Which of 9 crystals that contain ruthenium has a density of states near the Fermi level of 0.6 states/eV per atom, within 0.1 states/eV per atom? To answer this, the density of states near the Fermi level was calculated for one candidate at a time with WC in SIESTA. Before these calculations, the structures had been relaxed with PBEsol.

For each candidate, the known mean atomic mass is given in the following table.

```
candidate   structure  mean atomic mass (u)
TiNbAl2Ru4       R-3m                  74.9
CuRu          WC type                  82.3
TaRuSn2O6       Fm-3m                  61.5
TiNbRu2        P4/mmm                  85.7
Al2CuRu        P4/mmm                  54.6
Mn6PdRu         P-6m2                  67.1
Cu2Ru            Immm                  76.1
Ru6GeSn          R-3m                  99.7
KLaHfRuO6       F-43m                  55.4
```

Earlier results for crystals that contain ruthenium show that those with a higher mean atomic mass mostly have a higher density of states near the Fermi level. This trend guided the choice of candidates.

The search opens with TiNbRu2, whose density of states near the Fermi level comes out at 0.9 states/eV per atom. As the value is above the target, TiNbAl2Ru4 is chosen next for its lower mean atomic mass of 74.9 u, and it gives 0.5 states/eV per atom. The search thus ends with this crystal, which meets the target within the tolerance.